Target mean nearest-neighbour distance for CrRh3 (Cu3Au type): search over strain along [111] under uniaxial stress

At which strain along [111] under uniaxial stress does the mean nearest-neighbour distance of CrRh3 (Cu3Au type) reach 2.6747 Å, within 0.0008 Å? Calculations with r2SCAN in VASP answer this. Calculations can be run at 0, +1.2, +2.4 and +3.6 % and at no other settings.

At +2.4 %, the first calculation gives 2.6696 Å. To find the direction from a result that is too low, a second run is made at 0 %, giving 2.6801 Å. The linear estimate from the last two runs is about +1.2 %. The next run uses the nearest available setting, +1.2 %, and gives 2.6745 Å. This is within the tolerance, so the search ends.